# A screen of crystals that contain carbon by Young's modulus

Which of 15 crystals that contain carbon has a Young's modulus of 153.3 GPa, within 20.0 GPa? The Young's modulus was calculated for one candidate at a time with PBEsol in the unnamed code.

Values of the formation energy from earlier calculations are available for all candidates and are shown in the table.

\begin{tabular}{lr}
\hline
candidate & formation energy (eV/atom) \\
\hline
Ta3NbC4 (Cmmm) & -0.675 \\
Ta3VC2 (P3m1) & -0.595 \\
SiGe6Sn4C (Cm) & 0.236 \\
HfTi2CN2 (I4/mmm) & -1.548 \\
ScAuC (P6\_3mc) & 0.077 \\
Nb5CN4 (I4/m) & -1.085 \\
Nb2WCN2 (P-6m2) & -0.753 \\
Nb4C3N (Pm-3m) & -0.767 \\
HfVWC3 (P3m1) & -0.452 \\
TiMoC (I-4m2) & -0.451 \\
Zr2AlC (P6\_3/mmc) & -0.716 \\
TaVMoC2 (R3m) & -0.441 \\
Zr2VC3 (P-3m1) & -0.709 \\
Ta3VC4 (Cmmm) & -0.619 \\
Ta3VCN3 (P3m1) & -1.051 \\
\hline
\end{tabular}

In earlier results for crystals that contain carbon, crystals with a higher formation energy have mostly shown a lower Young's modulus. This observation is used to choose among the candidates.

The first candidate is HfVWC3, whose Young's modulus comes out as 486.4 GPa.

As the result exceeds the target, the search moves to a higher formation energy. The next candidate, SiGe6Sn4C (0.236 eV/atom), yields 91.4 GPa.

Linear estimate from the last two results: a formation energy of about 0.128 eV/atom. The closest remaining candidate is ScAuC, at 0.077 eV/atom. It gives 140.0 GPa.

This is the crystal that was looked for, and the search concludes after three runs.